## Locating the biaxial strain in the (001) plane at which MnCoNi6 (C2/m) reaches a target density

Calculations with PBE in VASP determine the biaxial strain in the (001) plane at which MnCoNi6 (C2/m) has a density of 8.717 g/cm³, to within 0.009 g/cm³. The available settings are limited to -1, -0.5, 0, +0.5 and +1 %.

Starting at +1 %, the calculation gives 8.577 g/cm³. The result so far is too low, and stretching a crystal usually lowers its density. This points to +0.5 %, which gives 8.622 g/cm³.

A straight line through the last two runs reaches the target at about -0.56 %. The nearest available setting, -0.5 %, gives 8.714 g/cm³. This is within tolerance. The search ends.